Searching crystals of space group P3m1 that contain hydrogen for a given volume per atom

We have 11 crystals of space group P3m1 that contain hydrogen, and we want the one whose volume per atom comes to 23.25 Å³, give or take 0.40 Å³. Each candidate gets its own PBEsol calculation in VASP 6.6.1.

We don't have to calculate the mean atomic mass. It is already known for all candidates:

| candidate | mean atomic mass (u) |
|---|---|
| SrGaSiH | 47 |
| GaGePbH | 88 |
| SrGaGeH | 58 |
| KLaMgH6 | 23 |
| BaSiBH | 44 |
| CuAgB2H8 | 17 |
| BaTlSiH | 93 |
| Cd2H2BrClO2 | 47 |
| SrGaSnH | 69 |
| KLaZnH6 | 28 |
| BaGaGeH | 70 |

Among crystals of space group P3m1 that contain hydrogen, earlier results show that a higher mean atomic mass mostly comes with a larger volume per atom. This guides which candidate we try next.

Our first choice is CuAgB2H8, and we get 8.92 Å³.

With the value below the target, BaTlSiH is tried next for its higher mean atomic mass of 93 u. The result is 23.15 Å³.

That matches the target of 23.25 Å³, and we can stop after two runs.